Biaxial strain in the (001) plane as a means to set the volume per atom of SiGeSn2O8 (C2)

MACE-MPA-0+D3(BJ) calculations with MACE 0.3.16 locate the biaxial strain in the (001) plane giving SiGeSn2O8 (C2) a volume per atom of 15.933 Å³ (tolerance 0.020 Å³). Calculations are available only at -1.5, -1, -0.5 and 0 %.

A first calculation at 0 % yields 16.178 Å³. The value is too high. Since stretching a crystal usually gives it more volume, the next setting is −1 %, which gives 15.942 Å³. This is within tolerance, and the search ends.